You wanted to know which of the 14 crystals that contain silicon has a mean nearest-neighbour distance of 2.556 Å, within 0.030 Å. Since the mean nearest-neighbour distance has to be calculated for one candidate at a time, I ran them one after another with LDA in GPAW. Below is a table of the candidates with their mean atomic mass, known in advance.

| candidate | structure | mean atomic mass (u) |
|---|---|---|
| NiPdSiGe | Pmn2_1 | 66.46 |
| SiGeSn2 | R3m | 84.53 |
| Si2Ge3Sn | I-4m2 | 65.46 |
| Hf3TiSi2C6 | P31m | 59.30 |
| HfSiO4 | I-4m2 | 45.10 |
| Zn3SiTe | Pmmm | 70.36 |
| Si3Ge5 | P-43m | 55.93 |
| TaAl5Si2C4 | P-3m1 | 35.01 |
| Si7Ge | P-43m | 33.65 |
| Si5Sn | C2/m | 43.19 |
| ZrTi3Si4 | Pmmm | 43.40 |
| Si7Ge | Pm | 33.65 |
| WSi | Cmmm | 105.96 |
| ZrSiN2O | Cc | 32.66 |

The choice was guided by earlier results for crystals that contain silicon, where those with a higher mean atomic mass mostly also have a larger mean nearest-neighbour distance. The search began with Si3Ge5, at 2.395 Å. The value fell short, so I went on to Zn3SiTe, whose mean atomic mass of 70.36 u is higher. It came out at 2.461 Å. The last two results, joined by a straight line, point to a mean atomic mass of about 91.13 u. Among the remaining crystals SiGeSn2 is closest, with 84.53 u, and it gave 2.555 Å. That matches 2.556 Å, so this crystal is the one the search was after.